**Reaching a set maximum gap near the Fermi level in CaCl2 (Pnnm) by changing the share of Cl replaced by S**

Target: a maximum gap near the Fermi level of 3.5 eV for CaCl2 (Pnnm), with a tolerance of 0.1 eV. We vary the share of Cl replaced by S and calculate each case with PBEsol in Quantum ESPRESSO. Only 0, 6.25, 12.5 and 25 % are possible settings for a run here.

The first calculation is at 6.25 %, and it gives 3.8 eV. That is too high. One run does not tell us which way to go, so we try 12.5 % next and get 3.5 eV. That is within the tolerance, so the search stops here.